# Strain along [110] under uniaxial stress and the transverse strain of GaInCu2S4 (I-4): locating a target value

Exercise: at which strain along [110] under uniaxial stress does the transverse strain of GaInCu2S4 (I-4) reach 0.47 %, within 0.05 %? We answer this with calculations using PBEsol in the unnamed plane-wave code. A calculation is possible at -1.5, -0.75, +0.75 and +1.5 %, but at no other setting.

We start at -0.75 %. The result is 0.24 %. The value so far is too low. We know that a crystal that is stretched in one direction usually shrinks across it. So the next setting is -1.5 %, on the side this points to. It gives 0.48 %. The target of 0.47 % is reached within the tolerance. The search ends after two runs.